## Finding the strain along [100] under uniaxial stress that gives Ag4SiGeS6 (P1) the band gap we want

We run VASP with HSE06 on Ag4SiGeS6 (P1) and change the strain along [100] under uniaxial stress until the band gap lands on 1.971 eV, within 0.010 eV. The structures we start from come out of an earlier relaxation with r2SCAN, not with the method used here. Here the calculations cover -2, -1, 0, +1 and +2 % and no other settings.

We start at +2 % and get 1.907 eV.

Starting at an end of the range, we get a value that is too low. That leaves one direction to search in. +1 % comes next and gives 1.967 eV. That falls inside the tolerance around the target, and we are done after two runs.